This section follows a search through 10 crystals of space group P-6m2 for a mean nearest-neighbour distance of 2.883 Å, with a tolerance of 0.030 Å, where each candidate was calculated in turn with vdW-DF-C09 in SIESTA.

The candidates are listed below together with their mean atomic mass, known in advance.

| candidate | mean atomic mass (u) |
|---|---|
| TaNbW2Te8 | 138.5 |
| TiWO4 | 49.3 |
| WMoO4 | 57.3 |
| MgIn2SiO6 | 37.8 |
| Mn3Fe3Sn2 | 71.2 |
| In2SeS | 85.2 |
| TiTa | 114.4 |
| MoSnS4 | 57.1 |
| ReSnS4 | 72.2 |
| YZrHf2 | 134.3 |

Among crystals of space group P-6m2, a higher mean atomic mass has mostly gone along with a larger mean nearest-neighbour distance in earlier results, which served as a guide in this search.

1. The first candidate is WMoO4, whose mean nearest-neighbour distance comes out as 2.037 Å.
2. As the result falls short of the target, YZrHf2, with a higher mean atomic mass of 134.3 u, is calculated next and gives 3.131 Å.
3. A straight line through the last two results puts the target at a mean atomic mass of about 116.8 u. Of the candidates left, TiTa comes nearest, at 114.4 u, and it gives 2.865 Å.

That matches 2.883 Å within the tolerance, so this crystal is the one being looked for.